Target: an in-plane stress of 1.55 GPa for LaCuSO (P4/nmm), tolerance 0.30 GPa. Variable: biaxial strain in the (001) plane. Calculations: PBEsol in CP2K 2026.2. Only the settings -2, -1, +1 and +2 % can be run.

The first run, at +2 %, gives 3.04 GPa. Value so far: too high. Known behaviour: more stretching needs more tensile stress. Next setting: -1 %, result -1.74 GPa. Drawing a straight line through the last two points puts the target near +1.1 %. The run at +1 %, the closest available setting, gives 1.60 GPa. This satisfies the tolerance, so no further runs are needed. Total: three runs.